Task: find which of 12 crystals that contain zirconium has an effective electron mass of 0.471 mₑ, within 0.020 mₑ. Effective electron mass calculated one candidate at a time with PBEsol in FLEUR.

Band gap for each candidate, from earlier calculations:

| candidate | band gap (eV) |
|---|---|
| ZrSi3C4 (P3m1) | 0.498 |
| BaSrZrTiO6 (F-43m) | 2.393 |
| ZrSn3S8 (R-3m) | 0.555 |
| ZrO2 (I4_1/amd) | 3.891 |
| ZrHfS4 (P-4m2) | 0.663 |
| ZrHfO4 (Pmmn) | 4.165 |
| ZrPdSn (half-Heusler) | 0.500 |
| CaZrO3 (cubic perovskite) | 3.286 |
| ZrO2 (P2_1/c) | 3.607 |
| BaZrO3 (cubic perovskite) | 3.152 |
| Sr2ZrTiO6 (P4/mmm) | 1.829 |
| BaSrZrTiO6 (Pmmm) | 2.308 |

Guide for the search: in earlier results for crystals that contain zirconium, effective electron mass mostly rises with band gap, a larger band gap going with a larger effective electron mass. Start with ZrSn3S8: 0.433 mₑ. To bring the result up, ZrHfS4 is calculated next, with a larger band gap of 0.663 eV. It gives 0.478 mₑ. This crystal fits. No further candidates checked.